## Finding the pressure at which TiPd4Ge (P-6m2) reaches a given density

We seek the pressure at which TiPd4Ge (P-6m2) has a density of 9.99 g/cm³, to within 0.03 g/cm³. The density is calculated with MACE-MPA-0 using MACE 0.3.16. Consider only 0, 3, 6 and 9 GPa, since runs at any other setting are not possible here.

Start with 0 GPa. The result is 9.82 g/cm³. The current result is too low. It is known that pressure raises the density. The search therefore moves to 6 GPa, which gives 10.17 g/cm³. Drawing a straight line through the last two results puts the target near 2.9 GPa. The closest setting available is 3 GPa. It gives 10.01 g/cm³. The result is within the tolerance of the target value, so no further run is needed. The search took three runs.

The complete sequence of runs is summarized below.

```
pressure (GPa)  density (g/cm³)
0                          9.82
6                         10.17
3                         10.01
```